The task is to find the biaxial strain in the (0001) plane at which LiScS2 (R-3m) has a maximum zone-centre phonon frequency without LO shift of 366.6 cm⁻¹, to within 1.0 cm⁻¹. Each run uses PBE in CP2K. Runs can only be done at -3, -2, -1 and 0 %. Nothing in between is available.

The search begins at -1 %, with a result of 373.7 cm⁻¹. The value is above the target. To find the direction, a second run is made at 0 %, giving 367.1 cm⁻¹. This lies within the tolerance, and the search ends.